Using HSE06@PBE in GPAW, we look for the biaxial strain in the (001) plane that brings the minimum direct gap of Zn2SeS (P-4m2) to 2.320 eV, within 0.009 eV. Structures were not relaxed in these runs but taken from a prior relaxation with PBE. Only the settings 0, +1, +2 and +3 % are available for runs.

At 0 %, the first value obtained is 2.507 eV. The first run used the setting at one end of the range, and its value came out too high. That leaves only the settings on one side, so +2 % is tried next. It gives 2.404 eV. A linear estimate from the last two runs gives about +3.6 %. The nearest setting we can use is +3 %, and it yields 2.319 eV. That is close enough to the target of 2.320 eV, and the search stops after three runs.